Among 14 crystals of space group P4/nmm, one was sought whose mean nearest-neighbour distance came to 2.6341 Å, to within 0.0300 Å. The candidates were calculated one by one with SevenNet-0, using SevenNet 0.13.0.

The table below lists the mean atomic mass of the candidates, which was known before the search began.

| candidate | mean atomic mass (u) |
|---|---|
| BaSrHfTiO6 | 54.73 |
| SmAsSe | 101.42 |
| TaNbN | 95.95 |
| TaW | 182.39 |
| TaPd | 143.69 |
| YFeSi | 57.61 |
| ZrNF | 41.41 |
| NbAlC | 43.97 |
| SmZnSi | 81.28 |
| ZrCoBC | 43.24 |
| Sc4AlGaN6 | 30.05 |
| CaCdO2 | 46.12 |
| YAgAs2 | 86.66 |
| ZrSeO | 62.06 |

The selection was guided by earlier results for crystals of space group P4/nmm, in which the mean nearest-neighbour distance was mostly larger where the mean atomic mass was higher.

Starting with Sc4AlGaN6, the calculation gave 2.1328 Å. This was too low, so a crystal with a higher mean atomic mass was taken next: SmAsSe, whose mean atomic mass was 101.42 u. It gave 2.8999 Å. A straight line through the last two results put the target at a mean atomic mass of about 76.69 u. Of the candidates left, SmZnSi came nearest, at 81.28 u, and it gave 2.7702 Å. A linear estimate from the last two results placed the target near a mean atomic mass of 60.15 u. The closest remaining candidate was ZrSeO, with 62.06 u, which gave 2.4481 Å. At this stage the search was ended, having found no crystal that met the requirement. The guiding rule, applied to the results so far, called for a mean atomic mass between 62.06 u and 81.28 u. The untried candidates were examined and none lay within those bounds. SmZnSi had given the nearest result, with 2.7702 Å.